### Searching crystals of space group P-3m1 for a chosen minimum direct gap

The question is which of 9 crystals of space group P-3m1 has a minimum direct gap of 1.4 eV, within 0.1 eV. We calculate the minimum direct gap one candidate at a time, with HSEsol in the unnamed code. Before these calculations, the structures had been relaxed with a different method, PBE. Each candidate's mean atomic mass is known in advance. Here they are.

```
candidate,mean atomic mass (u)
HfTiO4,48.39
SnPb2Se3,128.34
HfSnO4,60.20
GaInCu2O4,46.95
MgZn2O3,33.84
Mg2SnSe3,67.37
AlGaCu2O4,35.97
ScInCu2O4,43.86
CsScMo2O8,41.48
```

For crystals of space group P-3m1, earlier results suggest that where the mean atomic mass is higher, the minimum direct gap is mostly smaller. That points us toward the next candidate. We start with MgZn2O3, which gives 3.4 eV. Since the value is too high, we pick a candidate with a higher mean atomic mass. That is Mg2SnSe3, at 67.37 u, which yields 1.4 eV. This is the crystal we were looking for, and the search ends here.